This section asks which biaxial strain in the (0001) plane gives Sc2AlInO6 (R3) a band gap of 5.45 eV, within 0.03 eV, and answers it with HSE06 calculations in VASP 6.6.1. The crystal structures had been relaxed beforehand with r2SCAN. Calculations can be done at -2, -1, 0, +1 and +2 % and at no other setting.

Starting at 0 %, the result is 5.60 eV. The value is too high. Since a single run does not show the direction, a second one follows at +1 % and gives 5.43 eV. This agrees with 5.45 eV to within the tolerance, and the search is complete.